I wanted to find which of 10 films with (10-11) faces has a minimum direct gap of 2.881 eV, within 0.090 eV, calculating the minimum direct gap for one candidate at a time with PBEsol in the unnamed code.

The table below gives the mean nearest-neighbour distance of each candidate, taken from earlier calculations.

| candidate | crystal structure | film | mean nearest-neighbour distance (Å) |
|---|---|---|---|
| MgGeO3(10-11) | R-3 | 4.1 Å | 1.8999 |
| CaSnO3(10-11) | R-3 | 13.6 Å | 2.0757 |
| Zr2Ge4SO11(10-11) | – | 12 Å, S at the surface | 1.8976 |
| CaMg2Sb2(10-11) | P-3m1 | 10.6 Å | 2.8501 |
| KSbO3(10-11) | R-3 | 9.1 Å | 2.0872 |
| TeS2(10-11) | – | 10 Å, S at the surface | 2.2197 |
| Zr2Ge4SeO11(10-11) | – | 12 Å, Se at the surface | 1.9054 |
| TiO2(10-11) | P6_222 | 7.8 Å | 1.8041 |
| Sc2O3(10-11) | P-3m1 | 10.3 Å | 1.9731 |
| In2O3(10-11) | R-3c | 9.1 Å | 2.0658 |

Among films with (10-11) faces, earlier results indicate that a larger mean nearest-neighbour distance usually comes with a smaller minimum direct gap. This tells me which candidate to try.

I started with Sc2O3(10-11) and obtained 0.839 eV.

To bring the value up, I picked TiO2(10-11), with a smaller mean nearest-neighbour distance (1.8041 Å), and got 3.595 eV.

From a straight line through the last two results, the target lies at a mean nearest-neighbour distance of about 1.8479 Å. The run for Zr2Ge4SO11(10-11), the nearest remaining candidate at 1.8976 Å, gave 2.538 eV.

I stopped after three runs without finding the crystal. Given the search rule and my results, its mean nearest-neighbour distance should lie between 1.8041 Å and 1.8976 Å, and every untried candidate falls outside that range. The best I reached was 2.538 eV for Zr2Ge4SO11(10-11).